### LiCl (rock salt): finding the thickness of a film with (110) faces that gives the wanted surface energy

The surface energy of LiCl (rock salt) should come to 0.304 J/m² (tolerance 0.005 J/m²). The thickness of a film with (110) faces is varied, and each setting is calculated with r2SCAN in GPAW 26.7.0. We can set up runs at 3.6, 7.2, 10.7 and 14.3 Å and at no other setting.

Beginning with 14.3 Å, the value comes out at 0.395 J/m². First run used the outermost setting, and the value was too high. That leaves settings on one side only. Next: 7.2 Å, which gives 0.375 J/m². Not yet at the target, though the trend is right. At 3.6 Å the result is 0.303 J/m². That is within the tolerance of the target, so the search stops here.